At which pressure does MgF2 (rutile) reach a minimum direct gap of 7.201 eV, within 0.030 eV? We answer this with PBEsol+D3(BJ) calculations in GPAW. Any run has to use one of 0, 2.5, 5 and 10 GPa.

The first run, at 0 GPa, gives 6.984 eV. Starting from an extreme setting left just one direction open once the first value proved too low. Next in line is 2.5 GPa, which yields 7.136 eV. The step went the right way but not far enough, so we go on to 10 GPa. It gives 7.536 eV. Next comes 5 GPa, between 2.5 GPa and 10 GPa, where the target lies. It gives 7.279 eV. The search ends without a match. Between the neighbouring settings 2.5 GPa and 5 GPa the results bracket 7.201 eV, but both miss the tolerance. 2.5 GPa comes closest at 7.136 eV. Interpolating linearly, the target would be reached at about 3.6 GPa.